This search finds the biaxial strain in the (001) plane for which Mn3WAs2P2 (Pm) reaches a density of 8.32 g/cm³, with a tolerance of 0.02 g/cm³. Runs use PET-OMat-S in UPET 0.3.1. Calculations can be set up at 0, +1.2, +2.4 and +3.6 % and at no other settings.

Run 1 is at +3.6 %: 7.93 g/cm³. The value is too low. Since stretching a crystal usually lowers its density, the next run uses +2.4 %, which gives 8.05 g/cm³. A straight-line estimate gives about -0.3 %. The nearest setting, 0 %, yields 8.31 g/cm³. That meets the target within the tolerance. The search stops here after three runs.